We have 11 crystals that contain aluminium and want one with a band gap of 1.810 eV, give or take 0.200 eV. Each candidate gets its own HSE06 calculation in the unnamed plane-wave code. We take the structures as relaxed with PBEsol and do not relax them again. We already know the mean atomic mass for all candidates. Here are the values.

| candidate | structure | mean atomic mass (u) |
|---|---|---|
| AlGaCo2Cu2Ru2 | P4mm | 68 |
| AlSb | Immm | 74 |
| MgHfAl2O6 | R3 | 35 |
| Sc6AlN7 | C2/m | 28 |
| Al2Ga3InAs4P2 | Cm | 62 |
| TiAl10W | P312 | 42 |
| SrTiAl2O6 | P4/mmm | 29 |
| TiAl2BiO6 | R3 | 41 |
| AlGa2InO6 | R3 | 38 |
| AlGaSbAs | Cm | 73 |
| AlInO3 | R3c | 38 |

Earlier data on crystals that contain aluminium suggest that the mean atomic mass and the band gap move apart: a higher mean atomic mass mostly comes with a smaller band gap. The choice of candidates follows this.

First up is AlGa2InO6, yielding 4.404 eV.

Since the value lies above the target, we choose Al2Ga3InAs4P2 for its higher mean atomic mass, 62 u. Its result is 1.881 eV.

That matches the target of 1.810 eV, and the search ends after two runs.